**Matching a wanted Young's modulus within crystals that contain cadmium**

We search 9 crystals that contain cadmium for a Young's modulus of 82.36 GPa, within 4.00 GPa. Each candidate is calculated in turn with GFN1-xTB in tblite 0.8.0. For each candidate, the mean nearest-neighbour distance is known from earlier work. The table collects these results.

\begin{tabular}{lr}
\hline
candidate & mean nearest-neighbour distance (Å) \\
\hline
ZnGa4CdO8 (C2/m) & 1.94 \\
CdAg6Cl8 (Fm-3m) & 2.65 \\
LiCdC12 (P6/mmm) & 1.65 \\
NaCdC12 (P6/mmm) & 1.67 \\
CdPb5Se6 (C2/m) & 2.91 \\
MgGa4CdO8 (F-43m) & 2.05 \\
MgGa4CdO8 (R3m) & 1.97 \\
CdPb4Se5 (I4/mmm) & 2.92 \\
Be4CdTe5 (I-4m2) & 2.45 \\
\hline
\end{tabular}

Earlier results for crystals that contain cadmium show that those with a larger mean nearest-neighbour distance mostly have a lower Young's modulus. This guides the choice of candidate.

First comes ZnGa4CdO8. Its result is 99.33 GPa.

Too high. The next candidate should have a larger mean nearest-neighbour distance. MgGa4CdO8 (R3m), at 1.97 Å, gives 89.20 GPa.

Since the result is too high, MgGa4CdO8 (F-43m) comes next. Its mean nearest-neighbour distance of 2.05 Å is larger. The calculation gives 83.93 GPa.

The crystal matches the target within the tolerance. The search ends.